This memo tracks a search: for ZnO (zinc blende), what strain along [111] under uniaxial stress brings the phonon-limited electron mobility at 300 K to 305.8 cm²/(V s) within 1.0 cm²/(V s)? Each run uses PBEsol in Quantum ESPRESSO. Mobilities combine HSE06 bands (VASP) with GGA electron–phonon couplings (Quantum ESPRESSO). The choice is restricted to the settings we can actually run, which are -4.5, -3, -1.5 and 0 %.

We start at 0 % and get 310.7 cm²/(V s).

Run one was already at the end of the range, and the value was too high. That leaves one direction to go, so the next run used −3 %. Result: 302.6 cm²/(V s).

A straight line through the last two runs reaches the target at about −1.8 %. The nearest available setting is −1.5 %, which gives 305.3 cm²/(V s).

Good enough: it is inside the tolerance band around 305.8 cm²/(V s), so no further runs are needed.